Searching among films that contain sulfur for a given ionisation energy

Candidates from a set of 13 films that contain sulfur are calculated in turn, with PBE+D3 in CP2K, until one has an ionisation energy within 0.040 eV of 5.767 eV. Prior to the calculations, each structure was relaxed using PBE.

The band gap of each candidate is known from earlier calculations and is listed below.

| candidate | crystal structure | film | band gap (eV) |
|---|---|---|---|
| Zn6Cd2TeS7(11-20) | – | 8 Å, Te at the surface | 2.262 |
| Cd3HgSe2S2(010) | Cm | 6.5 Å | 1.609 |
| AlInS3(10-10) | R-3 | 5.5 Å | 1.719 |
| AgPS3(110) | C2/m | 5.7 Å | 1.567 |
| Cd5Te2Se2S(11-20) | R3m | 8.9 Å | 1.342 |
| Zn3CdS4(11-20) | – | 8 Å, S at the surface | 2.280 |
| Li4SiGeS6(010) | Cm | 11.8 Å | 2.408 |
| BaSeS(010) | Cc | 4.9 Å | 1.555 |
| Si5S2O8(001) | – | 9 Å, S at the surface | 2.826 |
| CuSbS2(010) | Pnma | 7.7 Å | 0.743 |
| Zn6Cd2S7O(11-20) | – | 8 Å, O at the surface | 1.942 |
| Cd5Te4S(11-20) | R3m | 9.2 Å | 1.413 |
| Zn3Te2S(10-10) | – | 11 Å, S at the surface | 1.233 |

In earlier results for films that contain sulfur, the band gap and the ionisation energy mostly rise together: a larger band gap comes with a higher ionisation energy. The search uses this.

For the first candidate, Si5S2O8(001), the calculated ionisation energy is 7.070 eV. A value above the target calls for a smaller band gap. The choice is Cd5Te4S(11-20), whose band gap is 1.413 eV, and its result is 5.416 eV. A linear estimate places the target at a band gap of about 1.713 eV. Among those not yet calculated, AlInS3(10-10) comes closest with 1.719 eV. It yields 6.384 eV. The last two results, taken on a straight line, point to a band gap near 1.524 eV. The next candidate is therefore BaSeS(010), at 1.555 eV, which gives 5.389 eV. Joining the last two results by a straight line gives a band gap of about 1.617 eV for the target. Cd3HgSe2S2(010), whose band gap is 1.609 eV, is the nearest remaining choice and gives 5.836 eV. The value lies above the target. Next comes AgPS3(110), which has a smaller band gap, namely 1.567 eV, and gives 5.742 eV. The target was 5.767 eV. This crystal meets it within the tolerance, so the search stops here.